# Which of the crystals that contain zinc has the wanted effective electron mass

Let us find, among 12 crystals that contain zinc, one whose effective electron mass is 0.307 mₑ within 0.050 mₑ. We calculate the candidates one by one with PBEsol in VASP 6.6.1.

The table below lists the band gap of each candidate, known from earlier calculations.

<table>
<tr><th>candidate</th><th>band gap (eV)</th></tr>
<tr><td>MgZnO2 (Pmmm)</td><td>2.08</td></tr>
<tr><td>Zn4HgTe5 (R3m)</td><td>0.42</td></tr>
<tr><td>ZnAgPS4 (I-4)</td><td>2.30</td></tr>
<tr><td>MgZn2GeO4 (Ima2)</td><td>1.00</td></tr>
<tr><td>Rb2BaZnF6 (P4/mmm)</td><td>3.87</td></tr>
<tr><td>Ba2ZnMoO6 (Fm-3m)</td><td>2.23</td></tr>
<tr><td>ZnCdC4S4N4 (I-4)</td><td>3.55</td></tr>
<tr><td>ZrZnAl2N4 (Pm)</td><td>2.42</td></tr>
<tr><td>Zn3Al3As2PS3 (Cm)</td><td>1.42</td></tr>
<tr><td>Zn3CdTe2SeS (Amm2)</td><td>0.71</td></tr>
<tr><td>MgZn5O6 (P3m1)</td><td>0.93</td></tr>
<tr><td>Mg3Zn3Se4S2 (P-4m2)</td><td>1.88</td></tr>
</table>

To choose the next candidate, we use a trend from earlier results for crystals that contain zinc: where the band gap is larger, the effective electron mass is mostly larger too.

Our first calculation is for Mg3Zn3Se4S2, and it gives an effective electron mass of 0.160 mₑ. Being below the target, the result points to a larger band gap. For MgZnO2 (band gap 2.08 eV), the calculation gave 0.273 mₑ. That is close enough. MgZnO2 gives 0.273 mₑ, and the target of 0.307 mₑ is met after two runs.